## Finding the biaxial strain in the (0001) plane that gives InCuO2 (P6_3/mmc) a chosen maximum zone-centre phonon frequency without LO shift

The task is to find the biaxial strain in the (0001) plane at which the maximum zone-centre phonon frequency without LO shift of InCuO2 (P6_3/mmc) reaches 743 cm⁻¹, within 1 cm⁻¹. We answer this with r2SCAN+rVV10 calculations in the unnamed code. The available settings are -3.6, -2.4, -1.2 and 0 %. Calculations at any other setting cannot be requested.

The search begins with a run at 0 %, which gives 734 cm⁻¹. Since the first run already sat at one end of the range and fell short, the search can only continue in one direction. The next run uses -2.4 % and returns 740 cm⁻¹. Fitting a straight line to the last two runs places the target at about -3.6 %. We take -3.6 %, the nearest available setting, which yields 743 cm⁻¹. That is close enough to 743 cm⁻¹ to fall within the tolerance, and the search stops after three runs.